## Screening crystals that contain titanium by maximum instantaneous d-shell moment

Which of 12 crystals that contain titanium has a maximum instantaneous d-shell moment of 1.68 μB, to within 0.02 μB? The maximum instantaneous d-shell moment is calculated with PBEsol+DMFT in w2dynamics, one candidate at a time. The structures used here were relaxed in advance at the r2SCAN level. The DMFT results are for the paramagnetic state at 600 K.

The table lists the maximum lasting d-shell moment for each candidate, taken from earlier calculations.

\begin{tabular}{lr}
\hline
candidate & max. lasting moment of a d shell (μB) \\
\hline
CaTiO3 (R-3) & 0.00 \\
TiCo3 (Cu3Au type) & 0.37 \\
Ti2AlC (R-3m) & 0.04 \\
TiV3Cr8 (P-4m2) & 0.27 \\
ZrTiWSi6 (P2) & 0.06 \\
TiAl3N4 (Pm-3m) & 0.18 \\
Ti2AlO5 (Cmcm) & 0.22 \\
Sc7Ti (P-6m2) & 0.55 \\
TiPdTe4 (P-3m1) & 0.23 \\
TiHg (P4/nmm) & 0.41 \\
TiAl5Ir (P4/mmm) & 0.17 \\
Ti2CuSb3 (P-4m2) & 0.24 \\
\hline
\end{tabular}

Among crystals that contain titanium, a larger maximum lasting d-shell moment has mostly gone with a larger maximum instantaneous d-shell moment in earlier results. The search uses this as a guide, within crystals that contain titanium.

Ti2AlO5 is calculated first and gives 1.25 μB.

That is too low, so next comes a crystal with a larger maximum lasting d-shell moment: Sc7Ti, at 0.55 μB. It gives 1.78 μB.

That is too high, so next comes a crystal with a smaller maximum lasting d-shell moment: TiHg, at 0.41 μB. It gives 1.75 μB.

Too high. The next candidate should have a smaller maximum lasting d-shell moment, so TiV3Cr8 (0.27 μB) is tried. It gives 1.96 μB.

This breaks the rule of thumb, as TiV3Cr8 lies further from the target. Maximum lasting d-shell moment is not everything, so the search carries on. Since the value is too high, TiPdTe4 is chosen for its smaller maximum lasting d-shell moment of 0.23 μB. Its result is 1.56 μB.

A straight line through the last two results puts the target at a maximum lasting d-shell moment of about 0.24 μB. Of those left, Ti2CuSb3 comes nearest (0.24 μB) and gives 1.67 μB.

Having found the crystal that meets the target, the search stops after six runs.